# Matching a required longitudinal speed of sound within a set of crystals of two elements

One candidate at a time, MACE-MPA-0 calculations in MACE give the longitudinal speed of sound of 10 crystals of two elements, until one reaches 7.73 km/s within 0.10 km/s. Already known for every candidate is the mean atomic mass, listed here:

```
candidate           mean atomic mass (u)
Fe3As (Cu3Au type)                    61
Si9C (R3m)                            26
NbN (I4_1md)                          53
Mn7Co (Cmmm)                          55
VAl3 (I4/mmm)                         33
HfO2 (P4_2/mnm)                       70
CaSn3 (Cu3Au type)                    99
Ni2O3 (R-3c)                          33
CuRh (WC type)                        83
InP (rock salt)                       73
```

In crystals of two elements, the longitudinal speed of sound is mostly lower when the mean atomic mass is higher, as earlier results show. The search uses this trend to pick candidates. The first candidate is CaSn3, with a longitudinal speed of sound of 3.30 km/s. With the value too low, VAl3 follows, with a lower mean atomic mass of 33 u. It yields 7.71 km/s. This crystal is the one that was looked for, and the search ends after two runs.